# Search across crystals of four elements for a given Young's modulus

Which of the 14 crystals of four elements has a Young's modulus of 423.93 GPa, to within 20.00 GPa? The Young's modulus is calculated for one candidate at a time with PET-OMat-S in UPET. Each candidate's mean nearest-neighbour distance has already been calculated. The values are summarised in the table below.

| candidate | mean nearest-neighbour distance (Å) |
|---|---|
| ZrTa2W3C6 (Cm) | 2.1787 |
| ZnCd4Te4Se (R3m) | 2.7562 |
| Hf5P2CN2 (Cm) | 2.2961 |
| Al6Co3AgPt2 (P-3m1) | 2.5720 |
| Hf2TiVO8 (C2/m) | 1.9896 |
| BaTiFe2O6 (R3) | 2.0429 |
| CuAgSnBi (P3m1) | 2.7317 |
| Al2Co4Si3Ge (Cm) | 2.3189 |
| Si3Ge2SnN8 (C2/m) | 1.8691 |
| CdHgTeSe (I-4m2) | 2.7544 |
| MnFeCoSn (F-43m) | 2.5819 |
| Al2In2AsN5 (R3m) | 1.9906 |
| Al2Ga3As4P (R3m) | 2.4531 |
| NbCo4Ir2W (Amm2) | 2.5802 |

The choice of candidate is guided by earlier results for crystals of four elements: in these, the mean nearest-neighbour distance and Young's modulus mostly move in opposite directions, so a larger mean nearest-neighbour distance points to a lower Young's modulus.

For the first candidate, Hf2TiVO8, the result is 264.45 GPa.

Since the value is too low, Si3Ge2SnN8 is tried next because of its smaller mean nearest-neighbour distance of 1.8691 Å. Its result is 437.18 GPa.

As this falls within the tolerance, the search ends with this crystal after two runs.